Target for this search: a volume per atom of 21.41 Å³ for SiGe (wurtzite), within 0.03 Å³, set by choosing the strain along [11-20] under uniaxial stress. The runs are done with Tersoff in LAMMPS 22 Jul 2025. Runs are possible only at the following settings: -2.4, -1.2, 0, +1.2 and +2.4 %.

A first run at 0 % comes out at 21.27 Å³. So far the result is too low. It is known that stretching a crystal usually gives it more volume. Following this, the search moves to +2.4 % and obtains 21.57 Å³. Using a straight line through the two latest results gives about +1.1 %, and the run at +1.2 %, the nearest setting, gives 21.42 Å³. The search is complete after three runs, since the value meets the tolerance.

All of the runs mentioned above appear in the following table, in the order they were carried out.

<table>
<tr><th>strain (%)</th><th>volume per atom (Å³)</th></tr>
<tr><td>0</td><td>21.27</td></tr>
<tr><td>2.4</td><td>21.57</td></tr>
<tr><td>1.2</td><td>21.42</td></tr>
</table>